Which biaxial strain in the (001) plane brings the minimum direct gap of Si (diamond) to 2.53 eV within 0.01 eV? PBEsol runs in Quantum ESPRESSO 7.5 decide it. Only -2.4, -1.6, -0.8 and 0 % are available as settings.

First run at -0.8 %: 2.47 eV.

Below target, direction unknown. Second run at 0 %: 2.52 eV.

This is within tolerance, and the search ends after two runs.